Task: set the shear strain between [11-20] and [1-100] so that the mean nearest-neighbour distance of La2SO2 (P-3m1) is 2.5344 Å, within 0.0020 Å. Method: PBE. Program: Quantum ESPRESSO. The available settings are 0, +2.25, +4.5 and +6.75 %. No other setting can be run.

Start at 0 %. The run gives 2.5558 Å.

The value from the first run is too high. That run used an extreme setting, so only one direction is left. We take +2.25 % next. The result is 2.5465 Å.

A straight line through the last two runs reaches the target at about +5.2 %. The nearest available setting is +4.5 %. It gives 2.5345 Å.

The result is close enough to the target. No further run is needed.